### Searching crystals that contain tellurium for a target effective electron mass

Calculations with LDA in GPAW, performed for one candidate at a time, were used to find which of 12 crystals that contain tellurium has an effective electron mass of 0.50 mₑ, within 0.02 mₑ. All calculations were performed on structures relaxed beforehand with r2SCAN+rVV10. For each candidate, the table below lists the band gap from earlier calculations.

```
candidate    structure  band gap (eV)
GeBi3SbTe7        P3m1          0.413
MoTeSe          P6_3mc          0.670
W4Te7Se           P3m1          0.521
Ge4TeSe2S           Pm          0.693
Pb4TeSeS2           Pm          0.392
Sn4TeSeS2           Pm          0.411
Ge3SnTeSe3          Pm          0.493
WMo3Te4Se3S         Pm          0.783
Ge2BiSbTe5        P3m1          0.471
WTe2          P6_3/mmc          0.858
GeSnBi4Te8        C2/m          0.533
W4Te7Se             Pm          0.793
```

Guided by earlier results for crystals that contain tellurium, candidates were chosen on the basis that a larger band gap mostly goes with a larger effective electron mass among them.

We began with Pb4TeSeS2, whose effective electron mass comes out as 0.32 mₑ.

Next, W4Te7Se (P3m1) was chosen for its larger band gap of 0.521 eV, since the previous value was too low. It yields 0.49 mₑ.

This crystal is therefore the one sought, and the search ended after two runs.